The task is to find a biaxial strain in the (110) plane for CdSe (zinc blende). At that biaxial strain in the (110) plane, the mean nearest-neighbour distance should be 2.644 Å, within 0.001 Å. Calculations with PET-OMAD-S in UPET 0.3.1 answer this. The settings at which a calculation may be performed are restricted to 0, +0.8, +1.6 and +2.4 %.

The first result is 2.634 Å. It comes from the run at 0 %. So far the result was too low. It is known that stretching a crystal usually moves its atoms apart. That pointed to +0.8 % as the next setting. The run gave 2.639 Å. A linear estimate puts the target near +1.60 %. The nearest setting available is +1.6 %. There the result is 2.644 Å. The target is 2.644 Å, and this is within the tolerance. We stop here.

Here are all the runs described above. They are listed in the order they were made.

| strain (%) | mean nearest-neighbour distance (Å) |
|---|---|
| 0 | 2.634 |
| 0.8 | 2.639 |
| 1.6 | 2.644 |